Screening crystals that contain scandium for a wanted longitudinal speed of sound

Here there are 15 crystals that contain scandium, and the goal is the one whose longitudinal speed of sound comes to 4.064 km/s, within 0.200 km/s. Each candidate is calculated separately with PET-OMat-S, using UPET 0.3.1. We already know the mean atomic mass of all the candidates:

\begin{tabular}{lrr}
\hline
candidate & structure & mean atomic mass (u) \\
\hline
NaScNi4Si2 & P-6m2 & 45 \\
ScTiO3 & cubic perovskite & 28 \\
ScPdSb & half-Heusler & 91 \\
YSc2InN4 & P1 & 44 \\
ScTaSn2 & Pmn2\_1 & 116 \\
Sc3HfCu8 & R3m & 68 \\
ScGeSbSe4 & Cmme & 79 \\
YSc2AlN4 & Pmmm & 33 \\
ScGaInN3 & Imm2 & 45 \\
Sc2AlIn3N6 & P31m & 45 \\
ScWC2 & P6\_3/mmc & 63 \\
MgSc2N & P6\_3/mmc & 32 \\
ScInN2 & C2/m & 47 \\
LuScOs4 & P6\_3mc & 163 \\
ScRuBi2O6 & R3 & 66 \\
\hline
\end{tabular}

Earlier results for crystals that contain scandium show that a higher mean atomic mass mostly goes with a lower longitudinal speed of sound, and we use that to pick the next candidate.

The first calculation is for Sc2AlIn3N6, and the result is 6.402 km/s.

The result is too high, so a crystal with a higher mean atomic mass comes next: ScPdSb, with a mean atomic mass of 91 u. It gives 4.898 km/s.

Drawing a straight line through the last two points, the target should sit near a mean atomic mass of 117 u. The closest remaining candidate is ScTaSn2, at 116 u, which gives 3.906 km/s.

That settles it: this crystal is the one we were looking for.